Among 16 crystals that contain tin, one with an effective hole mass of 0.570 mₑ, within 0.060 mₑ, was sought. The effective hole mass was calculated for one candidate at a time with the unnamed plane-wave code at the r2SCAN+rVV10 level.

Values of minimum direct gap from earlier calculations are collected below for all candidates.

```
candidate           minimum direct gap (eV)
SiSnS4 (P-4m2)                          1.9
SnBiSbTe4 (R-3m)                        0.5
Ge3Sn5O8 (Imm2)                         0.7
PtSnS4 (P2/m)                           1.6
SnPbBr4 (P4/nmm)                        2.0
AlSnTe3 (P-31m)                         1.1
SnPbAs2 (R3m)                           0.7
ZnSnO2 (P2_1/m)                         1.7
TaInSn2O6 (P4/mmm)                      2.1
GeSnS2 (P4mm)                           0.6
SnPb2I6 (P-3m1)                         2.3
SnS2 (CdI2 type)                        2.2
BaSnO2 (P4mm)                           1.5
ZnSnTe2 (P-6m2)                         1.2
Hf3SnPb2O9 (P-3m1)                      2.5
SnBiSbTe4 (R3m)                         0.5
```

Earlier results for crystals that contain tin show that those with a larger minimum direct gap mostly have a larger effective hole mass. This is used to guide the choice of candidates.

The search was started with ZnSnO2. Its effective hole mass was found to be 1.334 mₑ. Since the last result was too high, a candidate with a smaller minimum direct gap was taken. For AlSnTe3 (1.1 eV), 0.529 mₑ was obtained. The target of 0.570 mₑ is thus met within the tolerance, and the search is concluded after two runs.